Target: a minimum direct gap of 0.6 eV, within 0.1 eV, for Al2SbAs (P3m1). Setting varied: biaxial strain in the (10-10) plane. Method: mBJ in VASP. The geometries used here were relaxed with PBEsol in an earlier step. No setting other than -3.6, -2.4, -1.2 and 0 % can be run.

The search starts at 0 %, which gives 1.0 eV. Starting from an end of the range gave a value that was too high. All remaining settings lie on one side, and -2.4 % is next. The result is 0.8 eV. The direction was right, the step too small. At -3.6 %, further along, the value is 0.6 eV. This is within the tolerance, so the search ends.